At which pressure does the mean nearest-neighbour distance of C (diamond) reach 1.542 Å, within 0.001 Å? This was determined with PET-OMat-S calculations in UPET. Only the settings 0, 4, 8, 12 and 16 GPa were accessible in the calculations.

Starting at 0 GPa, the calculation yields 1.548 Å.

Because pressure usually brings the atoms closer together, a result that is too high points to 4 GPa as the next setting. That run gives 1.543 Å. Since this is within the tolerance, no further runs are needed, and the search is complete after two runs.